### Looking through crystals that contain tungsten for the required maximum zone-centre phonon frequency without LO shift

I have 17 crystals that contain tungsten to choose from, and I want one with a maximum zone-centre phonon frequency without LO shift of 965.9 cm⁻¹ within 30.0 cm⁻¹. I compute the maximum zone-centre phonon frequency without LO shift for one candidate at a time, with PET-OMAD-S+D3(BJ) in UPET. For every candidate I already have the mean atomic mass, given in this table.

```
candidate        mean atomic mass (u)
WPBr (R3m)                         98
WMoSe4 (Pmmn)                      99
W4Te3Se5 (Cm)                     126
WMo3S8 (Imm2)                      61
WMoO4 (Cm)                         57
W4TeS7 (P3m1)                      91
W3MoSe2S6 (Cm)                     83
WSnO5 (Pm)                         55
TiWO5 (Pmm2)                       45
WMo3S8 (Pmm2)                      61
WMoSe2S2 (Pm)                      84
InCuW2O8 (P2)                      56
CrWO6 (Pm)                         41
WSe2 (P6_3/mmc)                   114
W4Te3Se5 (P3m1)                   126
W5Se4S6 (Cm)                       95
LiInW2O8 (P2)                      51
```

Earlier results for crystals that contain tungsten show that those with a higher mean atomic mass mostly have a lower maximum zone-centre phonon frequency without LO shift, and I used this to guide my choice.

I started with W5Se4S6. Its maximum zone-centre phonon frequency without LO shift comes out as 419.0 cm⁻¹. The value is below the target. I therefore chose CrWO6, with its lower mean atomic mass of 41 u, and got 1050.0 cm⁻¹. Above target, so the next candidate is LiInW2O8, with a higher mean atomic mass of 51 u. It gives 902.5 cm⁻¹. Drawing a straight line through the two latest results suggests a mean atomic mass of roughly 47 u. The closest remaining crystal is TiWO5, at 45 u, which yields 951.3 cm⁻¹. With this result, I have found the crystal I was looking for, after four runs.